## Ta2O5 (Cm): adjusting the share of Ta replaced by Nb to set the formation energy

To find the share of Ta replaced by Nb at which Ta2O5 (Cm) has a formation energy of -2.89 eV/atom (within 0.01 eV/atom), I ran r2SCAN calculations in VASP 6.6.1. We can run the calculations at 0, 33.3, 66.7, 83.3 and 100 % and at no other setting.

Starting at 66.7 %, the result is -2.95 eV/atom. The value is below the target. With a single point the direction is unknown, so I tried 83.3 % next, which gives -2.92 eV/atom.

A straight line through the last two runs reaches the target at about 100 %. The nearest available setting is 100 %, which gives -2.89 eV/atom. That meets the target within the tolerance, and the search ends there.